Which strain along [100] under uniaxial stress gives ScAlO3 (Cm) the volume per atom we want

At what strain along [100] under uniaxial stress does the volume per atom of ScAlO3 (Cm) come to 10.747 Å³ (within 0.006 Å³)? To find out, we ran r2SCAN calculations in the unnamed code. Only a fixed set of settings is available for runs, namely -2.4, -1.6, -0.8 and 0 %.

At -2.4 %, the first calculation gives 10.629 Å³.

The value so far is too low. Since stretching a crystal usually gives it more volume, the next setting to try is -1.6 %, and it gives 10.669 Å³.

From a straight line through the last two points, the target should be at roughly -0.04 %. At 0 %, the nearest setting, we get 10.746 Å³.

This is close enough to 10.747 Å³: 0 % gives 10.746 Å³. That makes three runs altogether.